Exercise: at which strain along [11-20] under uniaxial stress does the minimum direct gap of W2Te3Se (P3m1) reach 0.764 eV, within 0.007 eV? We answer this with AM05 calculations in SIESTA 5.4.2. These calculations start from structures relaxed with rev-vdW-DF2. Consider only -2.4, -1.2, 0, +1.2 and +2.4 %, since runs at any other setting are not possible here.

Start with 0 %. The result is 0.834 eV. The result exceeds the target. With only one run the direction is unknown, so we calculate at +2.4 % as well and obtain 0.747 eV.

The target lies between the results at 0 % and +2.4 %. The next run is therefore at +1.2 %, between them. It gives 0.783 eV. The search ends without a setting that meets the target 0.764 eV. The results for the neighbouring settings +1.2 % and +2.4 % bracket it, yet both lie outside the tolerance. Setting +2.4 % comes closest, with 0.747 eV. By linear interpolation, the target would be reached at about +1.8 %.

The following table lists each run in turn, from first to last.

```
strain (%)  minimum direct gap (eV)
0                             0.834
2.4                           0.747
1.2                           0.783
```